ZnIn2O4 (Pnma): finding the right strain along [100] under uniaxial stress for a target band gap

At which strain along [100] under uniaxial stress does the band gap of ZnIn2O4 (Pnma) come to 1.226 eV, give or take 0.006 eV? We answer this with r2SCAN runs in VASP. Structures come from an earlier relaxation with PBEsol. The available settings are limited to -2.4, -1.2, 0, +1.2 and +2.4 %, and the answer must be sought among these.

The first run, at 0 %, gives 1.195 eV. Too low so far. To see which direction helps, a second run at -1.2 %: 1.223 eV. That is within the tolerance, so the search stops here after two runs.